A target longitudinal speed of sound among crystals that contain rubidium

The target is a longitudinal speed of sound of 5.11 km/s, with a tolerance of 0.05 km/s, among 12 crystals that contain rubidium. Each candidate is calculated in turn with PET-MAD-S 1.6+D3(BJ) in UPET 0.3.1. For each candidate, the table gives the mean atomic mass, which is known beforehand.

| candidate | structure | mean atomic mass (u) |
|---|---|---|
| RbCaF3 | cubic perovskite | 36.51 |
| Rb2Ca2BrCl5 | Cmmm | 50.82 |
| Rb5KF6 | C2/m | 48.37 |
| CsRb4Ca2As3 | I4/mmm | 77.97 |
| Rb2B2SeS5 | P2_1 | 43.18 |
| CsRbSnCl6 | F-43m | 61.09 |
| CsRbTiF6 | P3m1 | 42.25 |
| Rb2KF3 | C2/c | 44.50 |
| Rb4PdPtC4 | C2/m | 69.14 |
| CsRbSnF6 | P3m1 | 50.12 |
| Rb4B4Se5S7 | P1 | 50.22 |
| Rb8Se3S | Pm-3m | 79.39 |

Guided by earlier results for crystals that contain rubidium, the search assumes that a higher mean atomic mass mostly means a lower longitudinal speed of sound.

Starting with Rb4PdPtC4, the calculation gives 3.72 km/s.

That is too low, so a crystal with a lower mean atomic mass comes next: RbCaF3, with 36.51 u. It gives 5.14 km/s.

This is the crystal that was looked for, so the search ends here.